The target is a minimum direct gap of 0.94 eV with a tolerance of 0.02 eV, among 8 crystals of space group Pmm2 that contain arsenic. Calculations use rev-vdW-DF2 in Quantum ESPRESSO 7.5, one candidate at a time. The mean atomic mass of each candidate is already known:

```
candidate,mean atomic mass (u)
AlB3As4,44.89
AlBAs2,46.91
GaB3As2N2,35.00
Al2B2AsN3,24.07
Al3B5As8,45.90
Ga2B2AsN3,34.75
Al4B4AsN7,20.26
AlB3As2N2,29.66
```

In earlier results on crystals of space group Pmm2 that contain arsenic, the minimum direct gap was mostly smaller for those with a higher mean atomic mass. This trend guides the choice.

1. Al2B2AsN3 is calculated first and gives 1.41 eV.
2. To bring the value down, the next choice has a higher mean atomic mass: AlB3As4, with 44.89 u, giving 1.00 eV.
3. This is too high, so the next candidate has a higher mean atomic mass: AlBAs2, at 46.91 u. It gives 0.77 eV.
4. By a linear estimate, the target corresponds to a mean atomic mass of about 45.42 u. The next candidate is Al3B5As8, nearest at 45.90 u, which gives 0.93 eV.

After four runs, Al3B5As8 reaches 0.93 eV, close enough to 0.94 eV.